### A wanted maximum zone-centre phonon frequency without LO shift and where to find it among crystals of space group Fm-3m

Among 11 crystals of space group Fm-3m, we look for one whose maximum zone-centre phonon frequency without LO shift equals 470.94 cm⁻¹ to within 20.00 cm⁻¹. The maximum zone-centre phonon frequency without LO shift is calculated with PET-OMat-S in UPET 0.3.1, one candidate after another. The following table summarises the mean nearest-neighbour distance for all candidates, as obtained in earlier calculations.

| candidate | mean nearest-neighbour distance (Å) |
|---|---|
| Li3In | 2.8725 |
| KBaV2O6 | 2.1253 |
| Zn2Ni6C | 2.0341 |
| BaMnF6 | 1.9358 |
| ZrTaF6 | 2.0925 |
| Fe3Pb | 2.6658 |
| ThC12 | 1.5245 |
| CrMoSe6 | 2.4093 |
| AlRuBi2O6 | 2.0695 |
| Sr2RuBiO6 | 2.1935 |
| ZrFePb2O6 | 2.1748 |

Since earlier results for crystals of space group Fm-3m mostly pair a larger mean nearest-neighbour distance with a lower maximum zone-centre phonon frequency without LO shift, we can use the mean nearest-neighbour distance to steer the search among these candidates.

Beginning with BaMnF6, we find a maximum zone-centre phonon frequency without LO shift of 578.30 cm⁻¹.

This is too high, so a crystal with a larger mean nearest-neighbour distance is chosen next: ZrTaF6, with a mean nearest-neighbour distance of 2.0925 Å. It gives 463.67 cm⁻¹.

With this result inside the tolerance, we have found the crystal we were looking for.